## Screening crystals with the half-Heusler structure for a target density

Out of 13 crystals with the half-Heusler structure, we want the one with a density of 9.805 g/cm³, within 0.200 g/cm³. Calculations use PBE in GPAW and treat one candidate at a time. The following table gives the known mean atomic mass of each candidate.

```
candidate,mean atomic mass (u)
MnAgSi,63.6
NiRuSi,62.6
MgNiBi,97.3
InIrP,112.7
TaNiSi,89.2
MgAuSn,113.3
CePtBi,181.4
LiMgBi,80.1
LiHgP,79.5
ZnAlPt,95.8
VNiSb,77.1
NaScSn,62.2
ZrPtGe,119.6
```

In earlier work on crystals with the half-Heusler structure, crystals with a higher mean atomic mass mostly had a higher density. We rely on this trend, within crystals with the half-Heusler structure, to pick the next candidate.

Our first candidate, CePtBi, gives 11.130 g/cm³. That is too high, so the next candidate has a lower mean atomic mass: ZrPtGe, with 119.6 u. It gives 10.023 g/cm³. A straight line through the last two results puts the target at a mean atomic mass of about 107.4 u. Of the crystals left, InIrP comes nearest (112.7 u), and it gives 9.869 g/cm³. This is the crystal that meets the target of 9.805 g/cm³, so the search is complete.